Search over biaxial strain in the (0001) plane for a target in-plane stress of BaAlSiH (P3m1)

This section finds the biaxial strain in the (0001) plane giving BaAlSiH (P3m1) an in-plane stress of −1.38 GPa, within 0.10 GPa, using PBE calculations in VASP. Calculations are available only at -1, -0.5, +0.5 and +1 %.

Starting value: 1.33 GPa at +1 %. Value so far: too high. Physically, more stretching needs more tensile stress. The search therefore moves to +0.5 %, with the result 0.68 GPa. A straight line through the last two runs reaches the target at about −1.08 %. The nearest available setting is −1 %, which gives −1.44 GPa. The result matches −1.38 GPa within the tolerance. The search ends after three runs.